**Setting the volume per atom of LiH (rock salt) by varying the strain along [110] under uniaxial stress**

This part of the report searches for the strain along [110] under uniaxial stress that gives LiH (rock salt) a volume per atom of 8.18 Å³, within 0.02 Å³, based on calculations with MACE-MPA-0 in MACE 0.3.16. Only the settings -3, -1.5, 0, +1.5 and +3 % were available for the runs.

Starting at 0 %, the calculation returns 7.98 Å³. Physics gives a clear hint here: stretching a crystal usually gives it more volume. With the value too low, the next setting to try was +1.5 %, and it produced 8.08 Å³.

A linear estimate from the last two runs puts the target near +3.0 %, so I chose the nearest available setting, +3 %, where the result is 8.17 Å³. This value is sufficiently close to the target, and so no further runs were needed.